### Finding the biaxial strain in the (110) plane that gives Si5GeN8 (I-4) a target volume per atom

The target is a volume per atom of 10.148 Å³ (within 0.020 Å³) for Si5GeN8 (I-4). Calculations with PET-OMAD-S+D3(BJ) in UPET locate the required biaxial strain in the (110) plane. We considered exclusively the values 0, +1, +2 and +3 %.

At +1 %, the initial calculation yields 9.885 Å³.

At this stage the result is too low. It is known that stretching a crystal usually gives it more volume. The search therefore moves to +2 %, which yields 10.020 Å³.

From a straight line through the two latest results, the target lies near +2.9 %. We use +3 %, the closest setting, and obtain 10.159 Å³.

This value is within the tolerance, and the search stops here after three runs.